## Adjustment of pressure to obtain a prescribed lattice parameter c for Ca2Zn3O5 (Immm)

For Ca2Zn3O5 (Immm), the pressure is varied until the lattice parameter c comes within 0.0100 Å of 18.0957 Å, with each setting calculated in MACE at the MACE-MPA-0 level. The available settings are limited to 0, 4, 8 and 16 GPa, and no runs are possible at other values.

A first calculation at 0 GPa yields 18.3579 Å. The value obtained so far is too high. Since pressure usually shortens the lattice parameters, the next run is made with 8 GPa, which gives 18.2167 Å. The last two runs are joined by a straight line, which meets the target at roughly 14.9 GPa. A run at 16 GPa, the nearest available setting, yields 18.0920 Å. The search therefore ends, the target of 18.0957 Å having been reached within the tolerance after three runs.